Here is a search problem. Which of these 14 crystals of three elements has a maximum atomic spin moment of 3.97 μB to within 0.20 μB? We answer it with VASP 6.6.1 at the PBE+U level, one candidate after another.

Earlier calculations give the volume per atom for each candidate, as listed here.

<table>
<tr><th>candidate</th><th>structure</th><th>volume per atom (Å³)</th></tr>
<tr><td>Eu6Mg23Si</td><td>Fm-3m</td><td>27.19</td></tr>
<tr><td>Hf2FeO5</td><td>Cmcm</td><td>13.74</td></tr>
<tr><td>Eu5Ga3Pt2</td><td>Cmcm</td><td>28.52</td></tr>
<tr><td>SrV3O8</td><td>P2_1/m</td><td>13.68</td></tr>
<tr><td>Fe11CuO16</td><td>C2</td><td>11.26</td></tr>
<tr><td>EuRuGe2</td><td>Pnma</td><td>20.86</td></tr>
<tr><td>Ca3Mn2O5</td><td>Immm</td><td>13.22</td></tr>
<tr><td>Gd3Pd20P6</td><td>Fm-3m</td><td>16.05</td></tr>
<tr><td>EuOs2C2</td><td>Fddd</td><td>14.48</td></tr>
<tr><td>Ni3AgF7</td><td>Imma</td><td>12.36</td></tr>
<tr><td>CrPtO3</td><td>R-3</td><td>11.32</td></tr>
<tr><td>Eu2Os3B5</td><td>C2</td><td>14.64</td></tr>
<tr><td>MgMn7O12</td><td>R-3</td><td>10.38</td></tr>
<tr><td>GdPtSi2</td><td>Immm</td><td>18.45</td></tr>
</table>

This trend holds for crystals of three elements in earlier results: a larger volume per atom mostly comes with a larger maximum atomic spin moment. It helps us decide which candidate to try.

As a first try we take GdPtSi2. The calculated maximum atomic spin moment is 6.91 μB. That's above the target. Next is MgMn7O12, whose volume per atom is smaller at 10.38 Å³, and it gives 4.00 μB. This crystal meets the target, and we have found it after two runs.